Selecting a crystal from crystals of four elements by its effective hole mass

I search 9 crystals of four elements for an effective hole mass of 2.26 mₑ, within 0.01 mₑ, calculating each candidate in turn with PBE+D3 in GPAW. For the structures, I used the result of a relaxation with PBE+D3(BJ) done before these runs.

The table gives the minimum direct gap of each candidate, taken from earlier calculations.

```
candidate    structure  minimum direct gap (eV)
LuTlPI             R3m                    2.314
CuAuO4F2            C2                    0.837
Ga3InTeSe3        P3m1                    0.381
GaIn2Se2S           Cm                    0.409
Ga4In4Se5S3       P3m1                    0.604
Ga3InSe3S         P3m1                    0.692
GaInTeSe           R3m                    0.373
GaIn3Se3S         P3m1                    0.394
BiSbTeSe2          R3m                    0.339
```

I choose the next candidate using a trend seen earlier for crystals of four elements: where the minimum direct gap is larger, the effective hole mass is mostly larger as well.

1. First I calculate GaIn3Se3S and get 0.15 mₑ.
2. Below the target. A crystal with a larger minimum direct gap comes next, CuAuO4F2 with 0.837 eV, giving 2.25 mₑ.

This crystal meets the target, and I end the search.